Using PBE in Quantum ESPRESSO 7.5, we will calculate the density of 13 crystals of space group Cm one by one until we find one at 3.2 g/cm³, allowing a deviation of 0.2 g/cm³.

To guide the choice, the table below gives the known mean atomic mass for every candidate.

| candidate | mean atomic mass (u) |
|---|---|
| Nb5VN3 | 62 |
| Al4Ga4P7N | 39 |
| MnZnCd2Te4 | 107 |
| Li2AsPS6 | 31 |
| HfWN | 125 |
| In4AsP3 | 78 |
| ZnPb4Te3S2 | 134 |
| Cd8Te3Se5 | 105 |
| AlGa3O6 | 33 |
| ZnIn4GeN6 | 57 |
| Al2Ga2InP5 | 46 |
| MgZrTa2O8 | 50 |
| AlGa4P2N3 | 41 |

What do earlier results for crystals of space group Cm tell us? Mostly, a higher mean atomic mass goes together with a higher density, and we will let this guide the choice. As a first try, MnZnCd2Te4 gives 5.3 g/cm³. Because the result is too high, we choose In4AsP3, whose mean atomic mass of 78 u is lower. Its result is 4.8 g/cm³. The value lies above the target. A crystal with a lower mean atomic mass is therefore next: Nb5VN3, whose mean atomic mass is 62 u. It gives 7.9 g/cm³. This time the rule of thumb did not hold: Nb5VN3 took us further from the target. Clearly the mean atomic mass is not the only factor, so we go on. Because the result is too high, we choose Li2AsPS6, whose mean atomic mass of 31 u is lower. Its result is 2.3 g/cm³. That falls short, so the next candidate is Al4Ga4P7N, with a higher mean atomic mass of 39 u. Its result is 3.3 g/cm³. This crystal matches the target, which ends the search after five runs.